r2SCAN calculations in the unnamed plane-wave code are used to find at which share of Se replaced by Te the lattice parameter a of PdPt3Se8 (R-3) equals 8.772 Å, within 0.030 Å. The accessible settings are limited to 0, 37.5, 62.5, 87.5 and 100 %, and no intermediate values can be run.

A first run at 62.5 % yields 9.269 Å.

A second run at 0 % is needed, as the value is too high and one point does not show the direction. It gives 8.782 Å. Here the result falls within the tolerance, which concludes the search.